Here we search 10 crystals of four elements for one with an estimated Vickers hardness of 24.68 GPa, accepting a deviation of 0.30 GPa. The calculations, made one candidate at a time, use PBE in VASP.

Before we begin, it is helpful to see the formation energy of each candidate. The values in the table come from earlier calculations.

```
candidate   structure  formation energy (eV/atom)
Al5GaAs3P3       Pmm2                     -0.5196
AlGa2InSb4         Cm                     -0.1403
Al2GaSb2As         Pm                     -0.2296
AlB2PN2         I-4m2                     -0.5900
Al6As3P2N        P31m                     -0.5672
Si3Ge2SnN8         Pm                     -0.4149
AlGa2In3N6       P31m                     -0.2543
Ga4SbAsP2        Amm2                     -0.2825
Al2InAsP2        P3m1                     -0.4245
In4SbAsP2        Amm2                     -0.1699
```

It helps to know a trend seen in earlier results for crystals of four elements: a higher formation energy usually comes with a lower estimated Vickers hardness. We rely on this trend when picking candidates.

For the first run we choose Al2GaSb2As, and obtain 4.80 GPa.

Since the value is too low, the next candidate should have a lower formation energy. We take AlB2PN2 (-0.5900 eV/atom) and find 24.71 GPa.

This crystal therefore meets the target of 24.68 GPa, and the search is complete. It took two runs.